## Tuning the band gap of BaSeS3 (P2_1/m) by thickness of a film with (100) faces

This search looks for the thickness of a film with (100) faces at which the band gap of BaSeS3 (P2_1/m) hits 1.075 eV to within 0.020 eV, using PBEsol as implemented in GPAW 26.7.0. Only 5.4, 10.9, 16.3 and 21.7 Å are available as settings for a run.

At 10.9 Å the result is 1.121 eV. That is too high, and a single run does not tell us which way to go, so we make a second run at 21.7 Å. It gives 0.983 eV. Since the results at 10.9 Å and 21.7 Å bracket the target, we pick 16.3 Å, which lies between them, and get 1.065 eV. That is close enough to 1.075 eV to count, so the search ends after three runs.

The table below collects every run mentioned so far, kept in the order it was carried out.

| thickness (Å) | band gap (eV) |
|---|---|
| 10.9 | 1.121 |
| 21.7 | 0.983 |
| 16.3 | 1.065 |